Target density for CaMgC2O6 (R-3): search over pressure

The search looks for the pressure that brings the density of CaMgC2O6 (R-3) to 3.055 g/cm³ within 0.010 g/cm³, using PBEsol calculations in VASP 6.6.1. The available settings are 0, 3, 6 and 9 GPa. Runs at other settings are not possible.

A first run at 0 GPa yields 2.882 g/cm³. With the value too low, the search moves toward 6 GPa because pressure raises the density. That run gives 3.053 g/cm³. The result lies within the tolerance of the target, and the search stops after two runs.